Which of these 14 crystals of three elements has a band gap of 2.456 eV, give or take 0.200 eV? We go through them one by one, computing the band gap with G0W0@PBE in VASP. The starting point is a set of structures relaxed with PBEsol, a different method from the one behind these results.

To guide the choice, this is the mean atomic mass of every candidate, already known:

```json
[
  {"candidate": "Sc2BN3", "structure": "Immm", "mean atomic mass (u)": 24},
  {"candidate": "Ca2RuH6", "structure": "Fm-3m", "mean atomic mass (u)": 21},
  {"candidate": "NaTlO", "structure": "P6_3mc", "mean atomic mass (u)": 81},
  {"candidate": "SrTiO3", "structure": "P4/mbm", "mean atomic mass (u)": 37},
  {"candidate": "Na3SbSe4", "structure": "I-43m", "mean atomic mass (u)": 63},
  {"candidate": "GaBO3", "structure": "R-3c", "mean atomic mass (u)": 26},
  {"candidate": "AlGa2Sb3", "structure": "I-4m2", "mean atomic mass (u)": 89},
  {"candidate": "CdZnS2", "structure": "P6_3mc", "mean atomic mass (u)": 60},
  {"candidate": "BAsO4", "structure": "I-4", "mean atomic mass (u)": 25},
  {"candidate": "ZrPtSi", "structure": "half-Heusler", "mean atomic mass (u)": 105},
  {"candidate": "Zn2BrCl3", "structure": "P-6m2", "mean atomic mass (u)": 53},
  {"candidate": "ZrCoSb", "structure": "half-Heusler", "mean atomic mass (u)": 91},
  {"candidate": "YInN2", "structure": "R-3m", "mean atomic mass (u)": 58},
  {"candidate": "Y3AlN4", "structure": "P-43m", "mean atomic mass (u)": 44}
]
```

Among earlier results for crystals of three elements, those with a higher mean atomic mass mostly have a smaller band gap, so that is what guides the choice here.

Our first pick is AlGa2Sb3. It comes out at 1.054 eV.

We're below the target, so we pick Na3SbSe4, whose mean atomic mass of 63 u is lower. That gives 2.037 eV.

The linear estimate from the last two results is a mean atomic mass of about 52 u. Of those left, Zn2BrCl3 is nearest, with 53 u, and it comes out at 2.829 eV.

Following a straight line through the last two results lands at a mean atomic mass near 58 u. YInN2, at 58 u, is the nearest remaining match, and it gives 2.332 eV.

So the search stops here, since this crystal is the one we were after, found after four runs.